HfO2 (P4_2/nmc): the shear strain between [001] and [110] required for a specified minimum optical phonon frequency

Calculations with PBEsol in SIESTA were used to establish the shear strain between [001] and [110] at which HfO2 (P4_2/nmc) attained a minimum optical phonon frequency of 88.03 cm⁻¹, with a tolerance of 0.90 cm⁻¹. The grid of settings comprised 0, +1.8, +3.6 and +5.4 % only.

Starting at 0 %, we obtained 77.06 cm⁻¹. The starting run was made at the end of the available range, and its value was too low. Only settings on one side were left, and +3.6 % was tried next. It gave 92.65 cm⁻¹. The straight line through the previous two runs crossed the target at about +2.5 %. At +1.8 %, the setting nearest to this, the value was 88.53 cm⁻¹. The value was within the tolerance, and the search was complete after three runs.